The aim of this numerical experiment is to find, among 9 crystals that contain tungsten, one whose minimum direct gap is 0.965 eV within 0.020 eV. The minimum direct gap is calculated with rev-vdW-DF2 in VASP, one candidate at a time. The table below gives, for each candidate, the mean nearest-neighbour distance obtained in earlier calculations.

| candidate | mean nearest-neighbour distance (Å) |
|---|---|
| W4Te7Se (Cm) | 2.69 |
| WMoTe3Se (C2/m) | 2.64 |
| W2Mo2TeSe7 (P3m1) | 2.56 |
| WMoTeSe3 (P-3m1) | 2.58 |
| WMoTe4 (P-3m1) | 2.73 |
| WMoSe3S (P2_1/m) | 2.48 |
| WMoS4 (Cm) | 2.41 |
| W3MoS8 (Imm2) | 2.41 |
| WMoS4 (Cc) | 2.41 |

Earlier results for crystals that contain tungsten show that those with a larger mean nearest-neighbour distance mostly have a smaller minimum direct gap, and this guides the choice of the next candidate. We begin with W3MoS8, and the calculation gives 1.524 eV. To bring the value down toward the target, a crystal with a larger mean nearest-neighbour distance is chosen next: W4Te7Se, at 2.69 Å, which gives 0.922 eV. From the last two results on a straight line, the target lies at about 2.67 Å in mean nearest-neighbour distance. The run on WMoTe3Se (2.64 Å) gives 0.976 eV. That agrees with the target of 0.965 eV closely enough, so this is the crystal in question, and the search stops.